**Screening crystals that contain cobalt for a given mean nearest-neighbour distance**

Which of 13 crystals that contain cobalt has a mean nearest-neighbour distance of 2.550 Å, within 0.030 Å? The mean nearest-neighbour distance is calculated with vdW-DF-cx in SIESTA, one candidate at a time. The mean atomic mass of each candidate is already known. The table lists it.

| candidate | structure | mean atomic mass (u) |
|---|---|---|
| FeCoPdRh | Pmmm | 81 |
| CoPb2TeSe2 | P3m1 | 126 |
| CoGe | P2_13 | 66 |
| MgCoF4 | Cmmm | 27 |
| CoPt3 | Cu3Au type | 161 |
| CoAgBi4 | P2_1/c | 167 |
| TiCo2Sn | Heusler | 71 |
| MnFeCoPd | Pmmm | 69 |
| CoRuSi | half-Heusler | 63 |
| InCoNi | P3m1 | 77 |
| CoAgP4 | P2_1/c | 48 |
| Co7Ir | Fmmm | 76 |
| CoCuO2 | R-3m | 39 |

Among crystals that contain cobalt, earlier results link a higher mean atomic mass to a larger mean nearest-neighbour distance in most cases. This guides the search.

For FeCoPdRh, the first candidate, the mean nearest-neighbour distance is 2.611 Å.

This lies above the target. We therefore try TiCo2Sn, whose mean atomic mass is lower, at 71 u. Its result is 2.609 Å.

The value exceeds the target. A lower mean atomic mass is called for. CoRuSi has 63 u and gives 2.370 Å.

The value falls short of the target. A higher mean atomic mass is called for. MnFeCoPd has 69 u and gives 2.545 Å.

This is the crystal that was sought.